## Finding a target mean nearest-neighbour distance among crystals of space group P3m1

Among 12 crystals of space group P3m1, the question is which has a mean nearest-neighbour distance of 1.9960 Å, within 0.0300 Å. To answer it, candidates are calculated in turn with MACE-MPA-0 in MACE. The following table gives the known mean atomic mass of every candidate.

| candidate | mean atomic mass (u) |
|---|---|
| AlCuAg | 66 |
| Li6In5Cd | 61 |
| Zn8TeS7 | 55 |
| ZnCd2CuO4 | 52 |
| InAuPd2Sn | 129 |
| Ga7InP8 | 53 |
| CoRhRu | 88 |
| ZrSi5SnC5 | 34 |
| Sr3ZrHfRuO9 | 52 |
| Si6GePb2C7 | 46 |
| ZnBeSe2 | 58 |
| ZrNbSnO6 | 44 |

Earlier data on crystals of space group P3m1 show a tendency that helps here. Those with a higher mean atomic mass mostly also have a larger mean nearest-neighbour distance, and the next candidate is chosen accordingly.

For Ga7InP8, the first candidate, the calculated mean nearest-neighbour distance is 2.4023 Å. Since the result lies above the target, we turn to a crystal with a lower mean atomic mass. This is ZrSi5SnC5, at 34 u, and it gives 1.9823 Å. This is close enough to 1.9960 Å, so this crystal is the answer to the search.